The aim is to find the biaxial strain in the (001) plane at which the in-plane stress of In4N3Cl3 (Cm) reaches -0.53 GPa within 0.10 GPa. Each run uses PET-MAD-S 1.6+D3(BJ) in UPET 0.3.1. Only the settings -1, -0.5, +0.5 and +1 % are available for calculation.

Starting at +0.5 %, the result is 0.47 GPa.

The search has so far given a value that is too high. We used the fact that more stretching needs more tensile stress to choose the next setting. That setting is -0.5 %. The result is -0.47 GPa. The deviation from -0.53 GPa is within the tolerance. In total, the search took two runs.